I am looking for a crystal among 13 films with (100) faces whose surface energy is 1.90 J/m², give or take 0.08 J/m². Each candidate is calculated separately with PBEsol in VASP 6.6.1. From earlier calculations I already have the mean nearest-neighbour distance of every candidate. They are listed here.

| candidate | crystal structure | film | mean nearest-neighbour distance (Å) |
|---|---|---|---|
| IrO2(100) | rutile | 9.0 Å | 1.9513 |
| Ga3In2Sb5(100) | Imm2 | 6.7 Å | 2.6840 |
| Ga3In2SbAs4(100) | I-4m2 | 4.2 Å | 2.4789 |
| Al2O3(100) | C2/m | 22.9 Å | 1.7908 |
| W2MoSi6(100) | C2/m | 7.8 Å | 2.5352 |
| GaIn2Te3(100) | C2/m | 12.8 Å | 2.8929 |
| SmRuSi(100) | P4/nmm | 4.2 Å | 2.4968 |
| Ni2SiGe(100) | Pmn2_1 | 5.0 Å | 2.2686 |
| SiC(100) | Pmma | 4.5 Å | 1.7449 |
| LaBiSe2O(100) | P4/nmm | 6.2 Å | 2.5354 |
| MgTe3(100) | P-42_1m | 3.9 Å | 2.7607 |
| Al4GaP5(100) | I-4 | 4.3 Å | 2.3021 |
| CuSe2(100) | Pnnm | 7.4 Å | 2.3667 |

Earlier results for films with (100) faces show that those with a larger mean nearest-neighbour distance mostly have a lower surface energy. This relation guides the choice among the candidates.

I began with Ga3In2Sb5(100). Its surface energy comes out as 0.53 J/m². Below the target, so next comes IrO2(100), whose mean nearest-neighbour distance is smaller at 1.9513 Å. It gives 2.25 J/m². The value lies above the target, which points to a larger mean nearest-neighbour distance. The next candidate is Ni2SiGe(100), with 2.2686 Å, and it yields 1.85 J/m². This is the crystal I was looking for, so the search ends here.